Goal: the strain along [001] under uniaxial stress at which the density of ZrPdSi2 (Pmn2_1) reaches 6.873 g/cm³, within 0.005 g/cm³. Calculations with PBEsol in VASP answer this. Runs are possible only at -1, 0, +1 and +2 %.

Starting at 0 % gives 6.841 g/cm³.

It is known that stretching a crystal usually lowers its density. With the value too low, the next setting is -1 %, and it gives 6.872 g/cm³.

The result meets the target of 6.873 g/cm³ within tolerance, and the search is complete.